The aim is a crystal among 12 films with (11-20) faces whose ionisation energy is 5.7 eV, within 0.1 eV. The ionisation energy is obtained with optB88-vdW in CP2K for one candidate after another. Structures used here come from an earlier relaxation with r2SCAN.

For each candidate, the band gap is known from earlier calculations:

```
candidate         crystal structure   film  band gap (eV)
Sr2Au2AsP(11-20)              P-6m2  8.8 Å           0.42
GaInAs2(11-20)                  R3m  6.2 Å           0.41
TaSiC2(11-20)                   R3m  6.4 Å           0.23
BaAgAs(11-20)              P6_3/mmc  9.0 Å           0.35
Al2GaAsP2(11-20)               P3m1  7.8 Å           1.39
NaSbO3(11-20)                   R-3  8.0 Å           1.94
Al4PN3(11-20)                  P3m1  4.9 Å           1.52
SrBi2O6(11-20)                P-31m  5.6 Å           0.92
GaCuO2(11-20)                  R-3m  5.9 Å           0.61
Al3In2P5(11-20)                 R3m  6.0 Å           0.71
ZnCd4Te5(11-20)                 R3m  6.8 Å           1.61
Sc3AlN4(11-20)                 R-3m  7.7 Å           0.30
```

Earlier data on films with (11-20) faces show that the ionisation energy is mostly higher where the band gap is larger. This holds for films with (11-20) faces and directs the search.

1. The search starts with TaSiC2(11-20), which gives 4.5 eV.
2. The target lies above this value, so SrBi2O6(11-20), at a larger band gap of 0.92 eV, is calculated next: 7.4 eV.
3. The last two results, joined by a straight line, point to a band gap of about 0.52 eV. GaCuO2(11-20), at 0.61 eV, is the closest left and gives 5.0 eV.
4. Linear estimation places the target at a band gap near 0.70 eV. Among the candidates left, Al3In2P5(11-20) lies nearest, at 0.71 eV, and its result is 5.7 eV.

This is the crystal that was looked for, and the search ends.